**Finding the strain along [100] under uniaxial stress that gives Ta2Nb2AsP3 (Pmm2) a chosen transverse strain**

This search looks for the strain along [100] under uniaxial stress that gives Ta2Nb2AsP3 (Pmm2) a transverse strain of -0.819 %. The tolerance is 0.080 %. Each run uses PET-OMat-S in UPET. Settings are fixed in advance. They are -2.4, -1.2, +1.2 and +2.4 %, and runs are possible at these only.

First run: at +1.2 %, the value is -0.387 %.

The value so far is too high. It is known that a crystal that is stretched in one direction usually shrinks across it. The next setting is therefore +2.4 %. It gives -0.766 %.

This is within the tolerance. The search ends.